Screening films with (110) faces for a target value of the electron affinity

Using HSE06 in the unnamed plane-wave code, the electron affinity is calculated for one candidate after another, in order to find which of 14 films with (110) faces reaches 3.248 eV within 0.100 eV.

The values of band gap from earlier calculations are collected in the following table.

```
candidate      crystal structure    film  band gap (eV)
ZrO2(110)                 P2_1/c   3.6 Å            5.4
HgZnTe2(110)               I-42d  13.4 Å            1.6
Sr2SnO4(110)                Cmce  10.4 Å            3.8
AlWO4(110)                  C2/m   9.7 Å            2.2
GaAlAs2(110)               I-42d  18.0 Å            1.5
ZnBeTe2(110)               I-42d   6.2 Å            2.2
Ba4P2O(110)                 Cmce   6.5 Å            1.3
MgHgTe2(110)               I-42d   9.1 Å            2.2
Ca2Ge3O8(110)               C2/m  15.4 Å            4.9
SrGeF6(110)                Fm-3m   8.9 Å            6.7
NiMoO4(110)                 Cmcm   9.4 Å            3.0
Cs4TlCl5(110)                 I4  15.1 Å            5.0
LaNbO4(110)                 C2/c  14.6 Å            5.3
ZnCN2(110)                 I-42d   9.3 Å            4.6
```

Among films with (110) faces, the electron affinity has in earlier results mostly fallen as the band gap rises, and the search is guided accordingly.

1. The search begins with SrGeF6(110). Its electron affinity is calculated to be 2.608 eV.
2. Since the value is too low, a candidate with a smaller band gap is chosen, namely ZrO2(110) (5.4 eV). The calculation gives 2.076 eV.
3. The result for ZrO2(110) moved away from the target, contrary to the rule of thumb. The band gap is therefore not all that determines the result. The search continues. To raise the result, the search moves to a smaller band gap: Sr2SnO4(110), with 3.8 eV, gives 2.241 eV.
4. The value is too low. Taking AlWO4(110) next, whose band gap is 2.2 eV and thus smaller, gives 3.839 eV.
5. A straight line through the last two results puts the target at a band gap of about 2.8 eV. Of the crystals left, NiMoO4(110) comes nearest, with 3.0 eV. It gives 3.295 eV.

This crystal therefore satisfies the condition, and the search ends after five runs.